At what biaxial strain in the (001) plane does the strain normal to the plane of Au2Pb (cubic Laves) come to 1.55 %? A result within 0.30 % is accepted, and each run is made with PET-OMAD-S in UPET. It is assumed that runs are possible at -1.6, -0.8, +0.8 and +1.6 % and at no other settings.

The search is begun at +1.6 %, where −2.73 % is found. It is known that a crystal that is stretched in a plane usually gets thinner across it. With the current value too low, the setting is therefore moved to −0.8 %, and 1.44 % is obtained. Since this lies within the tolerance, no further run is needed.